The pressure at which the refractive index at 589 nm with excitons of HgI (I4/mmm) reaches 3.45 within 0.03 is sought. It is determined by G0W0+BSE calculations with VASP 6.6.1. Relaxation of the crystal structures had been carried out with HSE06+D3 in advance. Results can be obtained at 0, 0.5, 1 and 2 GPa and at no intermediate or additional settings.

At 0 GPa, a value of 3.15 is obtained.

The opening run at the outermost setting gave too low a value. The search was accordingly continued on the only side left, with 1 GPa, for which 3.44 was obtained.

With this, 3.45 is matched within the tolerance after two runs, and the search is closed.